The aim is to find the strain along [010] under uniaxial stress that brings the volume per atom of ZrGeO4 (Cmmm) to 10.966 Å³, within 0.010 Å³. This is done by a sequence of calculations with rigid-ion Morse in LAMMPS 22 Jul 2025. The settings open to calculation are restricted to -1, 0, +1 and +2 %.

A value of 11.233 Å³ results from the first run, at +2 %. The value obtained so far is too high. Since stretching a crystal usually gives it more volume, the next run is made at +1 %, which gives 11.146 Å³. From a straight line through the two most recent results, the target is expected at about −1.1 %. At −1 %, the closest setting available, 10.973 Å³ is obtained. This value lies within the tolerance of the target, so the search is concluded after three runs.